The search looks among 8 crystals of three elements for one with a band gap of 0.959 eV, within 0.200 eV. Candidates are calculated one by one with PBE0-1/3 in the unnamed plane-wave code. Known values of the mean atomic mass for all candidates are given below.

\begin{tabular}{lrr}
\hline
candidate & structure & mean atomic mass (u) \\
\hline
CuInS2 & I-42d & 60.6 \\
Mg2NiO3 & Immm & 25.9 \\
InCuSe2 & I-42d & 84.1 \\
In5Sb3P2 & R3m & 100.1 \\
Al5Sb3P2 & R3m & 56.2 \\
Lu2Si2O7 & C2/m & 47.1 \\
Ga5Sb3P2 & R3m & 77.6 \\
Cu2SiS3 & Cmc2\_1 & 41.9 \\
\hline
\end{tabular}

Earlier data on crystals of three elements show that the band gap is mostly smaller where the mean atomic mass is higher. This holds for crystals of three elements and directs the search.

First, CuInS2 is calculated: 2.699 eV.

With the value too high, the next candidate is Ga5Sb3P2, with a higher mean atomic mass (77.6 u). It yields 1.176 eV.

Linear estimation places the target at a mean atomic mass near 80.0 u. Among the candidates left, InCuSe2 lies nearest, at 84.1 u, and its result is 2.147 eV.

Contrary to the rule, InCuSe2 leads away from the target. The mean atomic mass alone does not decide the outcome, and the search continues. Since the value is above the target, In5Sb3P2 is chosen for its higher mean atomic mass of 100.1 u. Its result is 0.901 eV.

This crystal satisfies the target, and no further candidates are needed.